For PtRhPb4 (I422), the question is which shear strain between [001] and [110] brings the mean nearest-neighbour distance to 2.970 Å, within 0.003 Å. This is answered by calculations with PBE in the unnamed code. Runs are limited to 0, +2.25, +4.5 and +6.75 %, and no intermediate settings are available.

We begin at 0 %, which gives 2.976 Å. A value that is too high at the outermost setting leaves only one direction for the search. The next run therefore used +4.5 %, and the value obtained was 2.947 Å. The target lies between the results at 0 % and +4.5 %, so the next run is at +2.25 %, between them. It gives 2.963 Å. None of the available settings gives a result within the tolerance of the target value. The target, 2.970 Å, lies between the results for 0 % and +2.25 %, which are adjacent settings. The closest result is 2.976 Å, for 0 %, and a straight line between the two results meets the target at about +1.0 %.